A search over pressure for a target lattice parameter a of NbWMoSi6 (Imm2)

We want to find the pressure at which the lattice parameter a of NbWMoSi6 (Imm2) reaches 3.182 Å, within 0.002 Å. To answer this, we run calculations with r2SCAN in GPAW 26.7.0. For this question, the available settings are 0, 2, 4 and 8 GPa, and we cannot compute any values in between.

At 0 GPa, our first run yields 3.225 Å.

So far the result is too high. We know that pressure usually shortens the lattice parameters. This points to 4 GPa, which yields 3.203 Å.

A straight line through the last two runs reaches the target at about 7.8 GPa. The nearest available setting is 8 GPa, which gives 3.183 Å.

Since the value is within the tolerance, the search ends.